Which of 10 crystals of space group P-31m has a formation energy of -0.161 eV/atom, within 0.030 eV/atom? To answer this, the candidates are calculated one at a time with SevenNet-l3i5 in SevenNet.

The table lists each candidate with its mean atomic mass, which is already known.

```
candidate,mean atomic mass (u)
Zr10AlCd6Sn,96
ZnPbSb4O12,53
Ti6O,43
SrBi2O6,67
Ta5CrN6,87
MgPbSb4O12,51
Ta5MoN6,90
SrSb2O6,47
Ta5WN6,98
AlInCu2O4,42
```

The choice is guided by earlier results. For crystals of space group P-31m, those with a higher mean atomic mass mostly show a higher formation energy.

First, SrSb2O6 is calculated. The result is -1.924 eV/atom. This is too low. So the next candidate should have a higher mean atomic mass. It is Zr10AlCd6Sn, with a mean atomic mass of 96 u. It gives -0.143 eV/atom. This is the crystal that was looked for. The search ends here.